### Finding the isotropic strain that gives Mg2Ge (antifluorite) the wanted volume per atom

We seek the isotropic strain at which Mg2Ge (antifluorite) attains a volume per atom of 22.3 Å³ to within 0.1 Å³, determining it through LDA calculations in the unnamed code. Only the settings -3, -2.5, -2, -1.5, -1, -0.5, 0, +0.5, +1, +1.5, +2, +2.5 and +3 % are accessible to the calculations, which restricts the comparison to these points.

The search begins at 0 %, where the result is 20.7 Å³. The result so far was too low, and since a stretched lattice has more volume per atom, the next run used +0.5 %, which gave 21.0 Å³. A linear estimate based on the two latest runs gives roughly +2.67 %, and the calculation at the closest available setting, +2.5 %, returns 22.3 Å³. This lies within the tolerance, and the search ended there.